## A crystal with the wanted density among crystals of space group R3m

Which of the 12 crystals of space group R3m has a density of 11.5 g/cm³, give or take 0.3 g/cm³? I checked one candidate at a time with PBEsol calculations in VASP. Each candidate's mean atomic mass was known in advance:

```
candidate    mean atomic mass (u)
PbZrO3                       69.3
AlHgAsSe                     95.4
ZnS                          48.7
CoCu2Pt                      95.3
TiTaSiC                      67.2
MgZn3CdTe5                   97.1
BaHfPt2Bi2                  187.3
AlGaB2N4                     21.8
Sc2Al2GaN5                   28.4
Al2Ga2InP5                   46.3
NbSi2B                       40.0
Al2Ga3Sb2P3                  60.0
```

To choose, I relied on what earlier results show for crystals of space group R3m: where the mean atomic mass is higher, the density is mostly higher too.

1. Starting with NbSi2B, I got a density of 4.9 g/cm³.
2. Since the result was too low, I moved to a crystal with a higher mean atomic mass, MgZn3CdTe5 (97.1 u), and got 5.3 g/cm³.
3. That is too low, so the next candidate needed a higher mean atomic mass: BaHfPt2Bi2, with 187.3 u. It gave 11.5 g/cm³.

This one fits, and the search ended after three runs.